## On locating a prescribed band gap among crystals of space group Pm

The following question is considered: which of 11 crystals of space group Pm has a band gap of 0.880 eV, within 0.030 eV? The band gap is obtained with LDA in GPAW, one candidate after another. The structures used here had previously been relaxed with r2SCAN+rVV10. The table below lists the known mean atomic mass of each candidate.

| candidate | mean atomic mass (u) |
|---|---|
| Ta3WTe7S | 137.66 |
| CdSn5S6 | 74.86 |
| Pb4Bi4Te5Se5 | 149.87 |
| ZrMoTe2Se2 | 100.05 |
| Ge4Se3S | 69.94 |
| SnSeS | 76.58 |
| W3MoTe4Se4 | 122.81 |
| Sn4TeSe2S | 99.06 |
| Mo4TeSe3S4 | 73.05 |
| V3WTe7Se | 109.07 |
| Ge5Sn3Se4S4 | 72.71 |

Among crystals of space group Pm, earlier results indicate that the band gap is mostly smaller where the mean atomic mass is higher. The candidates are selected with this in mind.

As the first candidate, Ge5Sn3Se4S4 is taken. Its band gap comes out as 0.817 eV.

To raise the result, a crystal with a lower mean atomic mass is required, and Ge4Se3S, with 69.94 u, is selected. It gives 0.874 eV.

This crystal is therefore the one that was sought, and the search ends.